Our question concerns AlBSbP (P3m1): what pressure brings its density to 4.191 g/cm³, give or take 0.020 g/cm³? To find out, we run r2SCAN calculations in GPAW. For this task, the runs have been set up at 0, 3, 6, 9 and 12 GPa and at no other settings.

We begin with a run at 0 GPa, which gives 4.061 g/cm³. Our current result is too low, and we know that pressure raises the density. This tells us which side of the range to search, and the next run, with 3 GPa, gives 4.187 g/cm³. That is close enough to the target of 4.191 g/cm³, and the search stops after two runs.